**Crystals that contain selenium with a prescribed band gap**

Which of the 11 crystals that contain selenium has a band gap of 0.326 eV, within 0.050 eV, is found by calculating candidates in turn with r2SCAN+D3(BJ) in VASP 6.6.1. The structures used here are those relaxed with PBE+D3(BJ).

The table below gives the known mean atomic mass of each candidate.

```
candidate           mean atomic mass (u)
Sb2Te2Se (R-3m)                   115.54
HgSe (P3_221)                     139.78
ZnCdTeSe (Pmm2)                    96.09
Sb4Se3S3 (Pmn2_1)                  82.01
Al3Ga5Se6S2 (P3m1)                 60.47
ZnSnSe2 (R3m)                      85.51
In2Sb2Te5Se (Cm)                  119.01
GaInSe2 (P-3m1)                    85.62
Sn3Se2S4 (C2/m)                    71.37
Sb2SeS2 (Pnma)                     77.32
BiSb3Te4Se2 (Pm)                  124.26
```

For crystals that contain selenium, earlier results indicate that the band gap is mostly smaller where the mean atomic mass is higher. The choice of candidates follows this trend.

We start with ZnSnSe2. The result is 0.662 eV.

Since the value exceeds the target, we move to a higher mean atomic mass and take ZnCdTeSe, whose mean atomic mass is 96.09 u. The result is 0.831 eV.

Contrary to the rule of thumb, ZnCdTeSe lies further from the target. Hence the mean atomic mass does not decide alone, and the search goes on. Since the value exceeds the target, we move to a higher mean atomic mass and take BiSb3Te4Se2, whose mean atomic mass is 124.26 u. The result is 0.306 eV.

The tolerance is met, and the search ends with this crystal.